Dependence of the volume per atom of MnFeNi6 (P4/mmm) on biaxial strain in the (100) plane

This section finds the biaxial strain in the (100) plane giving MnFeNi6 (P4/mmm) a volume per atom of 10.81 Å³, within 0.01 Å³, using PBEsol calculations in VASP 6.6.1. The permitted settings are 0, +0.5, +1 and +1.5 %. No other values can be requested.

The search starts at 0 %, which gives 10.72 Å³. Value so far: too low. Physically, stretching a crystal usually gives it more volume. The search therefore moves to +0.5 %, with the result 10.76 Å³. A linear estimate based on the last two runs gives +1.13 %. The closest available setting is +1 %. It yields 10.81 Å³. The result matches 10.81 Å³ within the tolerance. The search ends after three runs.